## Selecting among crystals of space group Cm that contain phosphorus by band gap

The aim was to identify which of 10 crystals of space group Cm that contain phosphorus had a band gap of 1.394 eV within 0.100 eV. Candidates were calculated one after the other with MS2 in GPAW. Prior to these calculations, the structures were relaxed with r2SCAN. The previously known mean atomic mass of the candidates is tabulated below.

```
candidate	mean atomic mass (u)
Al5Sb2P3	47
Al3In2Sb2P3	65
AlGa3P4	45
Al3SbPN	41
AlGaIn2As3P	73
AlGa4AsP4	50
KPTeH2O3	31
KPH2SO3	19
Al8AsP7	32
Ga8AsP7	53
```

Previous results on crystals of space group Cm that contain phosphorus showed the mean atomic mass and the band gap mostly moving in opposite directions, those with a higher mean atomic mass having a smaller band gap. This guided the search.

For AlGa3P4, calculated first, the band gap came out as 1.921 eV.

To lower the result, we selected AlGa4AsP4, whose mean atomic mass of 50 u was higher, and obtained 1.796 eV.

A straight line through the last two results placed the target at a mean atomic mass of about 66 u. Of the remaining candidates, Al3In2Sb2P3 came closest, with 65 u, and gave 1.364 eV.

The result met the target of 1.394 eV within the tolerance, and this crystal was taken as the one sought.